## The strain normal to the plane of GaInAsP (P3m1) as a function of biaxial strain in the (0001) plane

The aim was to find the biaxial strain in the (0001) plane at which the strain normal to the plane of GaInAsP (P3m1) came to 0.660 %, within 0.100 %. The runs used GFN1-xTB in tblite 0.8.0. Only a fixed set of settings was available for the simulations: -2.4, -1.2, +1.2 and +2.4 %.

A first calculation at +2.4 % yielded -1.336 %. The value so far was too low. Since a crystal that is stretched in a plane usually gets thinner across it, the next run used -1.2 %, which gave 0.717 %.

With that, the target of 0.660 % was met, and the search stopped. The runs, interpolated, placed exactly 0.660 % near -1.10 %.